**A search over pressure for a chosen density of Li2AgGe (R-3m)**

For Li2AgGe (R-3m), the question was at which pressure its density would equal 5.32 g/cm³, to within 0.03 g/cm³. Runs with PBE in the unnamed plane-wave code were made to answer it. Only the settings 0, 1.5, 3 and 6 GPa were available for the runs.

The first value obtained, at 0 GPa, was 5.17 g/cm³.

The value so far was too low. Since pressure raises the density, the next run used 3 GPa, which gave 5.45 g/cm³.

A straight line through the last two runs reached the target at about 1.6 GPa. The nearest available setting was 1.5 GPa, which gave 5.32 g/cm³.

The result lay within the tolerance of the target, so the search for 5.32 g/cm³ was complete after three runs.

The table below collects every run from this section, in the order in which they were performed.

```
pressure (GPa)  density (g/cm³)
0                          5.17
3                          5.45
1.5                        5.32
```